Which of these 12 crystals that contain gallium has an electronic permittivity of 9.36, within 0.20? The electronic permittivity is calculated with r2SCAN+D3(BJ) in the unnamed plane-wave code, one candidate at a time. Earlier calculations give the band gap of each candidate, listed below.

<table>
<tr><th>candidate</th><th>band gap (eV)</th></tr>
<tr><td>ScGa2N3 (Cm)</td><td>2.663</td></tr>
<tr><td>GaN (wurtzite)</td><td>2.412</td></tr>
<tr><td>GaAlP2 (R3m)</td><td>0.934</td></tr>
<tr><td>Al3Ga2InN6 (P31m)</td><td>2.676</td></tr>
<tr><td>GaP (wurtzite)</td><td>1.767</td></tr>
<tr><td>LaGaO3 (R-3c)</td><td>4.552</td></tr>
<tr><td>GaBP2 (Cm)</td><td>1.183</td></tr>
<tr><td>AlGaInN3 (Cc)</td><td>2.172</td></tr>
<tr><td>GaCuO2 (P6_3/mmc)</td><td>1.363</td></tr>
<tr><td>Ga2InP3 (I-4m2)</td><td>1.687</td></tr>
<tr><td>Sc2GaInO6 (R3)</td><td>4.032</td></tr>
<tr><td>GaPSe2S2 (C2)</td><td>2.035</td></tr>
</table>

Earlier results for crystals that contain gallium show that those with a larger band gap mostly have a lower electronic permittivity. This helps decide which candidate to try next.

A first calculation for Sc2GaInO6 gives an electronic permittivity of 4.31. The result is below the target, so the next candidate should have a smaller band gap. Ga2InP3, with 1.687 eV, comes out at 9.47. This is the crystal the search was after, found after two runs.